# A crystal with a chosen formation energy from among crystals that contain lead

Among 9 crystals that contain lead, we look for one whose formation energy comes to -2.432 eV/atom within 0.080 eV/atom, calculating the formation energy with PBE+U in VASP for one candidate after another. The volume per atom of each candidate is already known from earlier calculations and is listed in the following table.

```
candidate     structure  volume per atom (Å³)
CrFePbO5           C2/m                 16.87
CoRhPb3O6          C2/c                 14.92
Fe2Si4Pb3O14       P321                 12.93
Gd3MnPb3Bi2    P6_3/mcm                 27.80
MnPbBiO5           C2/m                 15.56
VAlPbO4            Cmce                 12.93
Fe2Pb4Bi2O13       Imm2                 14.83
HfCr4Pb5O15        Cmm2                 13.09
GdMgPb             Pnma                 27.19
```

Previous calculations on crystals that contain lead indicate that the formation energy is mostly higher where the volume per atom is larger. This relation, limited to crystals that contain lead, is used to choose the next candidate.

For the first candidate, CoRhPb3O6, the formation energy is found to be -1.297 eV/atom. To bring the result down, a crystal with a smaller volume per atom is chosen, namely Fe2Si4Pb3O14 at 12.93 Å³, and it yields -2.403 eV/atom. This is the crystal that was sought, and the search ends here.